Which of 11 crystals that contain aluminium has a density of 6.7 g/cm³, within 0.3 g/cm³? To answer this, the density of one candidate after another is calculated with PET-OMat-S in UPET. The following table lists the candidates together with their known mean atomic mass.

| candidate | structure | mean atomic mass (u) |
|---|---|---|
| AlGa3In4As4P4 | P1 | 70 |
| Zr3Al2W3C4 | P3m1 | 77 |
| AlIn4As5 | Cm | 86 |
| Ba3Hf3Al2C2 | P-4m2 | 103 |
| AlGa2B3N6 | P31m | 24 |
| ScAl2GaN4 | R3m | 28 |
| Cs2NaAlH6 | Fm-3m | 32 |
| Al2B3P5 | Cm | 24 |
| Al3Ga2P5 | C2 | 38 |
| NbAlW | P-6m2 | 101 |
| Hf3Al2W3C4 | P3m1 | 99 |

Among crystals that contain aluminium, a higher mean atomic mass has mostly gone together with a higher density in earlier results, and the search uses this as a guide. For Cs2NaAlH6, the first candidate, the result is 3.3 g/cm³. The result lies below the target, so the next choice is AlGa3In4As4P4, with a higher mean atomic mass of 70 u. This gives 4.6 g/cm³. The value is below the target. The next candidate therefore has a higher mean atomic mass: AlIn4As5, at 86 u, gives 5.0 g/cm³. To raise the value toward the target, we move to a higher mean atomic mass with Ba3Hf3Al2C2, whose mean atomic mass is 103 u. Its result is 6.7 g/cm³. After four runs, the target is reached: Ba3Hf3Al2C2 gives 6.7 g/cm³, close enough to 6.7 g/cm³.